Finding the strain along [001] under uniaxial stress that gives Y4Sc3InN8 (P2/m) its target density

We want the strain along [001] under uniaxial stress at which the density of Y4Sc3InN8 (P2/m) comes to 5.662 g/cm³, give or take 0.007 g/cm³. Calculations with PET-MAD-S 1.6 in UPET should tell us. The settings available for runs are -2, -1, 0, +1 and +2 %, and only those.

The first run, at +2 %, gives 5.586 g/cm³.
So far the result is too low. We know that stretching a crystal usually lowers its density, so that points to +1 % as the next setting. It gives 5.623 g/cm³.
A straight line through the last two runs reaches the target at about −0.1 %. The nearest available setting is 0 %, which gives 5.661 g/cm³.
That result is within the tolerance, which wraps up the search after three runs.